It is asked which of 11 crystals that contain titanium has an effective hole mass of 0.63 mₑ, within 0.04 mₑ. The effective hole mass is calculated with PBE+D3(BJ) in the unnamed plane-wave code for one candidate at a time. The band gap of each candidate is known from earlier calculations and is listed in the table below.

```
candidate    structure  band gap (eV)
Ti3Br4Cl2F6       C2/m           0.72
TiSi4Sn3S16      I-4m2           0.51
TiAsCl            P3m1           0.52
TiSiS4           P-4m2           0.71
TiPbN2            P3m1           0.42
TiBr2F2           Cmmm           0.56
Ti3Br5ClF6          C2           0.64
HfTi2GeO8         Pmm2           2.32
TiSn3SeS7           Cm           0.35
Ti3Si4SnS16      I-4m2           0.56
Zr3Hf4TiS16      P-3m1           0.41
```

The selection makes use of the observation, from earlier results for crystals that contain titanium, that a larger band gap is mostly accompanied by a larger effective hole mass.

The calculation is first performed for TiSiS4, yielding an effective hole mass of 1.05 mₑ.

A crystal with a smaller band gap is needed because the last value is too high. The choice falls on TiSn3SeS7 (band gap 0.35 eV), which gives 0.66 mₑ.

This crystal is therefore the one that was sought, and the search ends.